The task is to pick out, among 8 crystals of space group Cm that contain nitrogen, one with a density of states near the Fermi level of 0.41 states/eV per atom, within 0.01 states/eV per atom. Each candidate is calculated in turn with PBE in FLEUR MaX-R8.1. The structures themselves were not optimized in this step but had already been relaxed with r2SCAN.

Each candidate comes with a known mean atomic mass, collected in the table below.

| candidate | mean atomic mass (u) |
|---|---|
| Ta4Nb2N3 | 105.7 |
| TiTa5N3 | 110.5 |
| TaW2N3 | 98.4 |
| TaNb2N3 | 68.1 |
| TaNb4N5 | 62.3 |
| Ta5VN3 | 110.9 |
| Ta5NbN3 | 115.5 |
| Ta5WN3 | 125.6 |

Earlier results for crystals of space group Cm that contain nitrogen offer a useful guide: among them, a higher mean atomic mass mostly goes with a higher density of states near the Fermi level. That pattern shapes the choice of which candidate to try.

The search starts with TaNb4N5, which gives 0.09 states/eV per atom. Since the value is below the target, the search moves to a crystal with a higher mean atomic mass, namely Ta5VN3 (110.9 u), which gives 0.41 states/eV per atom. This is within the tolerance of the target value, so this crystal is the answer.